### Search for the strain along [010] under uniaxial stress at which Al3GaIn2N6 (Cm) reaches a target volume per atom

The target is a volume per atom of 12.504 Å³ for Al3GaIn2N6 (Cm), with an accepted deviation of 0.010 Å³. The required strain along [010] under uniaxial stress is found from a series of MACE-MPA-0 calculations in MACE 0.3.16. No setting other than -1.6, -0.8, 0, +0.8 and +1.6 % can be used in a run.

The search is started at 0 %, where 12.405 Å³ is found.

The next setting is +0.8 %, since the value so far is too low and stretching a crystal usually gives it more volume. The run with +0.8 % returns 12.454 Å³.

A straight line through the last two runs reaches the target at about +1.62 %. The nearest available setting, +1.6 %, is used next and gives 12.502 Å³.

The target is thereby met within the tolerance, so no further runs are made.